At which thickness of a film with (0001) faces does the mean nearest-neighbour distance of Sc2O3 (P-3m1) reach 2.1097 Å, within 0.0008 Å? We answer this with PET-OMat-S+D3(BJ) calculations in UPET. Calculations are available only at 5.5, 11.1, 16.6 and 22.2 Å.

The run at 22.2 Å returns 2.1083 Å. The first run, at an extreme setting, gave a value too low, so only settings on one side remain. 16.6 Å is next and gives 2.1102 Å. The result lies within tolerance, so the search stops after two runs.